We want to find the share of S replaced by P at which the bulk modulus of YS (rock salt) reaches 96.01 GPa, within 0.60 GPa. We answer this with calculations using PBEsol in VASP. The runs are limited to 0, 25, 50, 75 and 100 %.

We start at 50 %. The result is 98.30 GPa.

This is too high. One run does not show which way to go. So we make a second run at 0 %. It gives 104.30 GPa.

Fitting a straight line to the last two runs, we expect the target at about 69 %. We run at 75 %, as close as we can get. The result is 95.94 GPa.

This is within the tolerance, and the search is finished.